At which share of Al replaced by Ga does the lattice parameter a of AlP (zinc blende) reach 5.4718 Å, within 0.0020 Å? We answer this with PBEsol calculations in VASP 6.6.1. Runs are possible only at 0, 25, 50, 75 and 100 %, so the answer is limited to these settings.

Starting from 25 %, the calculation returns 5.4635 Å.
The result falls short of the target. To find the direction, we run at 75 % and obtain 5.4457 Å.
The straight line through the last two results meets the target at roughly 2 %. Running at the nearest setting, 0 %, gives 5.4712 Å.
This is within the tolerance, so the search stops here.